**Target in-plane stress for K2Si2O5 (I4_1/a): a search over biaxial strain in the (110) plane**

At which biaxial strain in the (110) plane does the in-plane stress of K2Si2O5 (I4_1/a) reach 0.638 GPa, within 0.100 GPa? I answer this with PET-OMAD-S calculations in UPET. I can run calculations only at the following settings: -2, -1, +1 and +2 %.

At +2 %, the result is 1.356 GPa. The value so far is too high. Since more stretching needs more tensile stress, I moved to -1 %, which gives -0.542 GPa. Drawing a straight line through the last two results puts the target near +0.9 %. At +1 %, the nearest setting, I obtain 0.692 GPa. The search ends at +1 %, which gives 0.692 GPa, within the tolerance. It took three runs.